Which pressure yields the wanted elastic constant C12 in BP (wurtzite)

Which pressure gives BP (wurtzite) an elastic constant C12 of 108.24 GPa? A deviation of up to 2.00 GPa is accepted. The elastic constant C12 is calculated with PBEsol in Quantum ESPRESSO 7.5. The choice of setting is limited to 0, 4, 8 and 16 GPa.

At 0 GPa, the result is 63.26 GPa. The value from the first run is too low. That run used an extreme setting, so every remaining setting lies on one side. We try 4 GPa next and get 74.97 GPa. By a linear estimate, the target lies at about 15.4 GPa. The closest available setting is 16 GPa, and it gives 109.56 GPa. Close enough to the target of 108.24 GPa. The search ends after three runs.